Ti3Bi4O12 (I4/mmm): finding the pressure that gives the wanted lattice parameter a

To find the pressure at which the lattice parameter a of Ti3Bi4O12 (I4/mmm) comes to 3.7638 Å, give or take 0.0020 Å, I did a series of PBEsol runs in Quantum ESPRESSO. Runs are possible at 0, 2.5, 5 and 7.5 GPa and at no other settings.

I started at 0 GPa, which gives 3.7988 Å. The result so far is too high. Since pressure usually shortens the lattice parameters, I moved to 5 GPa, which gives 3.7738 Å.

The linear estimate from the last two points is about 7.0 GPa. I ran the closest available setting, 7.5 GPa, and got 3.7627 Å. That is close enough to 3.7638 Å, so I ended the search here.